Density of NiCuRu (Imm2) as a function of pressure

For NiCuRu (Imm2), the density is to be brought to 10.641 g/cm³, within 0.020 g/cm³, by choice of pressure. Each run is a calculation with r2SCAN in VASP. The set of settings for which results can be obtained is limited to 0, 2.5, 5, 7.5 and 10 GPa.

The search begins at 0 GPa, where the value is 10.338 g/cm³. The current result is too low. It is known that pressure raises the density. The search therefore moves to 2.5 GPa, which yields 10.448 g/cm³.

From the last two runs, a straight line puts the target near 6.9 GPa. Taking the closest setting, 7.5 GPa, gives 10.655 g/cm³. The deviation from the target 10.641 g/cm³ is within the tolerance. The search ends here.

For reference, the runs are tabulated here in the order in which they were carried out.

| pressure (GPa) | density (g/cm³) |
|---|---|
| 0 | 10.338 |
| 2.5 | 10.448 |
| 7.5 | 10.655 |